### Searching crystals of space group P4/nmm for a given density

To find a crystal with a density of 3.77 g/cm³, within 0.30 g/cm³, candidates from a set of 15 crystals of space group P4/nmm are calculated one by one. The calculations use WC in GPAW 26.7.0. For every candidate, the mean atomic mass is already known. It is given in the following table.

```json
[
  {"candidate": "BaMgSi", "mean atomic mass (u)": 63},
  {"candidate": "NaMgSb", "mean atomic mass (u)": 56},
  {"candidate": "HgPbSe", "mean atomic mass (u)": 162},
  {"candidate": "PtRh", "mean atomic mass (u)": 149},
  {"candidate": "TiAl", "mean atomic mass (u)": 37},
  {"candidate": "KCdSb", "mean atomic mass (u)": 91},
  {"candidate": "SrMgSi", "mean atomic mass (u)": 47},
  {"candidate": "TiSi", "mean atomic mass (u)": 38},
  {"candidate": "TiGa", "mean atomic mass (u)": 59},
  {"candidate": "CaBe2Ge2", "mean atomic mass (u)": 41},
  {"candidate": "KMgAs", "mean atomic mass (u)": 46},
  {"candidate": "CsCdSb", "mean atomic mass (u)": 122},
  {"candidate": "KMgP", "mean atomic mass (u)": 31},
  {"candidate": "BaIF", "mean atomic mass (u)": 94},
  {"candidate": "SrClF", "mean atomic mass (u)": 47}
]
```

Within crystals of space group P4/nmm, previous results show a link between the two properties: a higher mean atomic mass mostly means a higher density. The next candidate is chosen with this in mind.

First, TiGa is calculated. Its density is 6.06 g/cm³.

Too high, so the next choice is KMgP, whose mean atomic mass is lower (31 u). The result is 2.13 g/cm³.

By a linear estimate from the last two results, the target corresponds to a mean atomic mass near 43 u. The closest remaining candidate is CaBe2Ge2 (41 u), which yields 4.30 g/cm³.

A linear estimate from the last two results places the target near a mean atomic mass of 39 u. The closest remaining candidate is TiSi, at 38 u. It gives 4.24 g/cm³.

To bring the result down, the search picks a crystal with a lower mean atomic mass: TiAl (37 u). It gives 3.85 g/cm³.

This crystal meets the target of 3.77 g/cm³, which ends the search.